## The electron affinity of sheets that contain tellurium and the choice of a candidate

Among 14 sheets that contain tellurium, one with an electron affinity of 3.814 eV to within 0.040 eV is sought. Each candidate in turn is calculated with HSE06 in VASP. The structures entering these calculations are those obtained earlier by relaxation with r2SCAN+D3(BJ). The table below lists the band gap of each candidate, taken from calculations made earlier.

```
candidate                           form  band gap (eV)
WMoTeSe3                        2 layers            1.4
ThTe3                           2 layers            1.3
CrSiTe3                     single layer            1.0
MoTeSe                      single layer            1.7
Bi2Te3                          3 layers            0.9
Sb2TeSe2            parallel, Se over Te            0.9
Bi4Sb2Te9                   single layer            1.1
MnBi2Te4                        2 layers            1.2
ThTe2I2                         2 layers            1.8
BiSbTe2Se                       2 layers            0.8
Bi2Te2S                         2 layers            1.1
CrGeTe3                         2 layers            0.9
InTe       turned 180°, Te over a hollow            1.6
Sb2Te3                          2 layers            0.7
```

Previous results for sheets that contain tellurium show band gap and electron affinity mostly moving in opposite directions, those with a larger band gap having a smaller electron affinity. This guides the selection.

The first candidate is CrGeTe3, whose electron affinity comes out as 4.412 eV. To bring the value down, a crystal with a larger band gap is needed. InTe, with 1.6 eV, gives 3.807 eV. The result agrees with 3.814 eV within the tolerance, which identifies this crystal as the one sought.